Looking through crystals that contain cobalt for a given net spin moment per atom

This section describes a search among 12 crystals that contain cobalt for a net spin moment per atom of 0.87 μB, allowing 0.03 μB. Candidates are calculated one at a time with PBEsol in GPAW.

The following table gives the density of states near the Fermi level for each candidate. All values come from earlier calculations.

<table>
<tr><th>candidate</th><th>structure</th><th>DOS within 0.2 eV of the Fermi level (states/eV per atom)</th></tr>
<tr><td>Co2Ru</td><td>P-3m1</td><td>1.42</td></tr>
<tr><td>CoNiCu2</td><td>Imm2</td><td>1.07</td></tr>
<tr><td>Co2Ni2PdPt3</td><td>P4mm</td><td>1.26</td></tr>
<tr><td>Co2NiRu</td><td>P-6m2</td><td>1.18</td></tr>
<tr><td>CoNiCu</td><td>Cm</td><td>1.08</td></tr>
<tr><td>CoNiCu2</td><td>Cm</td><td>0.92</td></tr>
<tr><td>CoRu3Si2Ge2</td><td>Pm</td><td>0.67</td></tr>
<tr><td>Y2CoNiO6</td><td>P4mm</td><td>0.46</td></tr>
<tr><td>MnGa2Co</td><td>P4/mmm</td><td>0.44</td></tr>
<tr><td>Co3Pb2S2</td><td>R-3m</td><td>0.60</td></tr>
<tr><td>MnCoPt6</td><td>P4/mmm</td><td>1.20</td></tr>
<tr><td>MnCo2Ni5</td><td>Cmmm</td><td>1.19</td></tr>
</table>

For crystals that contain cobalt, earlier results indicate that the net spin moment per atom is mostly larger where the density of states near the Fermi level is higher. The choice of candidates follows this trend.

Our first calculation is for Co2Ni2PdPt3, and the result is 0.82 μB. We are below the target, so a crystal with a higher density of states near the Fermi level comes next. For Co2Ru, with 1.42 states/eV per atom, the value is 0.87 μB. This is close enough to the target of 0.87 μB, so this is the crystal we set out to find.